## GaInP2 (Pmn2_1): uniaxial stress against strain along [100] under uniaxial stress

Search for the strain along [100] under uniaxial stress that brings the uniaxial stress of GaInP2 (Pmn2_1) to 1.028 GPa, within 0.200 GPa, using MACE-MPA-0+D3(BJ) calculations in MACE. We are restricted to -2, -1, +1 and +2 %. Any other setting cannot be run.

The first calculation, at +2 %, comes out at 1.789 GPa. The result is too high, and more stretching needs more tensile stress. Moved to -1 % accordingly, which gives -0.956 GPa. A straight line through the last two runs reaches the target at about +1.2 %. Nearest available setting is +1 %, which gives 0.917 GPa. Inside the tolerance, so search finished. Total: three runs.

Each of the runs above appears in the following table, in chronological order.

| strain (%) | uniaxial stress (GPa) |
|---|---|
| 2 | 1.789 |
| -1 | -0.956 |
| 1 | 0.917 |